We look for the isotropic strain that brings the energy above the undeformed crystal of Hf (hcp) to 66 meV/atom, allowing a deviation of 3 meV/atom. Each run uses r2SCAN in the unnamed plane-wave code. We are restricted to runs at -3, -2.5, -2, -1.5, -1 and -0.5 %.

The first run, at -2 %, gives 29 meV/atom. It is known that the energy rises as the crystal is deformed further. Since the value so far is too low, this points the search toward -3 %, and that setting gives 67 meV/atom. The search is therefore complete after two runs, with the result within the tolerance.